## Search for a wanted minimum direct gap among crystals that contain phosphorus

Out of 13 crystals that contain phosphorus, one with a minimum direct gap of 0.212 eV is wanted, within 0.040 eV. The minimum direct gap of each candidate is calculated separately, with PBE in FLEUR. All calculations used structures that had been relaxed beforehand with PBEsol. Below is a table of the candidates and their known mean atomic mass.

```
candidate          mean atomic mass (u)
Ga3Sb2P (Imm2)                       81
RuP2 (Pnnm)                          54
Na3P (P6_3/mmc)                      25
ZnGeP2 (I-42d)                       50
Mg6SbPN2 (P4/mmm)                    33
Al2Ga2AsP3 (Pm)                      45
Ga2AsP (P-4m2)                       61
Ca6AsPN2 (P4/mmm)                    37
CdSnP2 (I-42d)                       73
SrZn2P2 (P-3m1)                      56
LiMgP (Pnma)                         21
K3Li3AsP (R3m)                       31
Ga3AsP2 (P3m1)                       58
```

Among crystals that contain phosphorus, a higher mean atomic mass has mostly gone together with a smaller minimum direct gap in earlier results, and the search uses this to choose the next candidate.

We start with Ga3AsP2, which gives 1.250 eV.

That is too high. A candidate with a higher mean atomic mass is needed, so Ga3Sb2P (81 u) comes next and gives 0.184 eV.

The search ends with Ga3Sb2P, whose value of 0.184 eV meets the target after two runs.